r2SCAN+D3(BJ) calculations in the unnamed plane-wave code are run on 11 crystals of space group P-6m2, one at a time, until one shows an elastic constant C12 of 37 GPa within 1 GPa.

Each candidate's volume per atom is already available from earlier calculations, as shown here.

| candidate | volume per atom (Å³) |
|---|---|
| WMoSe2S2 | 19.15 |
| WMoSe4 | 20.49 |
| WTeSe | 22.86 |
| WMoTe2Se2 | 22.83 |
| MoTeSe | 22.81 |
| NbMoS4 | 18.65 |
| TaMoS4 | 18.67 |
| HfMoS4 | 19.89 |
| Ga2SeS | 23.03 |
| Ga2TeSe | 27.38 |
| WMoS4 | 17.93 |

Earlier results for crystals of space group P-6m2 show that those with a larger volume per atom mostly have a lower elastic constant C12. This guides the choice.

We begin with Ga2SeS. Its elastic constant C12 comes out as 30 GPa.

The last result is below the target, so MoTeSe follows, whose volume per atom of 22.81 Å³ is smaller. It yields 37 GPa.

That matches the target of 37 GPa, and the search among the crystals stops here.